I wanted to find the pressure at which MnCrSe2 (P-3m1) has a maximum atomic spin moment of 3.98 μB (tolerance 0.01 μB), so I ran GPAW with r2SCAN at several settings. The structures themselves come from an earlier relaxation with PBE. The settings available to me are 0, 2.5, 5 and 10 GPa, and nothing in between.

I began with 0 GPa, which gave 4.13 μB.

The value from my first run was too high, and that run had used the last setting available in that direction. That left one side only, so I tried 5 GPa and got 3.98 μB.

Close enough to the target, so I stopped here.